# Locating the biaxial strain in the (0001) plane at which GaFe3Bi (R-3m) attains a given density of states near the Fermi level

The aim here is to find the biaxial strain in the (0001) plane for which GaFe3Bi (R-3m) has a density of states near the Fermi level of 0.63 states/eV per atom, within 0.01 states/eV per atom, using PBEsol calculations in FLEUR MaX-R8.1. Relaxation of the crystal structures had been carried out earlier, with PBE. Runs are limited to -1.6, -0.8, 0, +0.8 and +1.6 %, and no intermediate settings are available.

The first run, at 0 %, gives 0.60 states/eV per atom. The value falls short of the target. Since one run alone does not indicate the direction, we try +0.8 % next and obtain 0.63 states/eV per atom. The target value is thus reached within the tolerance, and the search ends at this point.